**Searching crystals of four elements for a target band gap**

Looking among 17 crystals of four elements for a band gap of 1.616 eV within 0.200 eV. Band gap is calculated for one candidate at a time, with HSE06@PBE in GPAW 26.7.0. Before these runs, each structure was relaxed with PBEsol.

Mean atomic mass, already known, for each candidate:

```
candidate    structure  mean atomic mass (u)
AlGa2As2P           C2                  57.9
TaIn2SbO8           Cm                  55.0
Na2ZnSnO4         C2/m                  36.8
CdSnH2O4            Pm                  37.1
Rb2PNO6             Pm                  31.2
Mg7PbTe2Se6       Amm2                  69.1
HgPbSeS           P3m1                 129.7
Sr2NbInO6       P4/mmm                  47.9
Ga6SbAsP4           Pm                  61.6
Sr6SbPN2        P4/mmm                  70.6
Si2GePbO8           C2                  38.7
Rb2CdPbCl6      P4/mmm                  70.3
Al6GaInN8         C2/m                  28.7
Al6GaBN8            Pm                  22.2
HfSiGe2O8           P3                  40.0
LaY5Ta2O14        C2/m                  53.2
Al5Ga5C6N2        P3m1                  32.4
```

The choice is guided by earlier results for crystals of four elements: where the mean atomic mass is higher, the band gap is mostly smaller.

First candidate: AlGa2As2P, band gap 2.062 eV. This is too high, so a crystal with a higher mean atomic mass is taken next: Mg7PbTe2Se6, whose mean atomic mass is 69.1 u. It gives 2.378 eV. Against the rule of thumb, Mg7PbTe2Se6 lies further from the target. Mean atomic mass is not the whole story. Continuing. To bring the result down, Sr6SbPN2 was tried, having a higher mean atomic mass of 70.6 u. It gives 1.323 eV. The result is too low, so Rb2CdPbCl6 follows, its mean atomic mass lower at 70.3 u. Result 1.808 eV. That meets the target. The search ends with this crystal after four runs.